This search concerns SiGe (zinc blende). We want the biaxial strain in the (110) plane at which its in-plane stress is 1.52 GPa, within 0.30 GPa. All runs use MS2 in GPAW. The available settings are -1.6, -0.8, +0.8 and +1.6 %. No other values can be used.

The first run is at -1.6 %. It gives -3.39 GPa. The value so far is too low. Since more stretching needs more tensile stress, we move to -0.8 %. It gives -1.66 GPa. A linear estimate from the last two runs gives about +0.67 %. The nearest setting available is +0.8 %. There we get 1.61 GPa. The result is within the tolerance. The search is done.

The next table shows every run described above, in order.

\begin{tabular}{lr}
\hline
strain (\%) & in-plane stress (GPa) \\
\hline
-1.6 & -3.39 \\
-0.8 & -1.66 \\
0.8 & 1.61 \\
\hline
\end{tabular}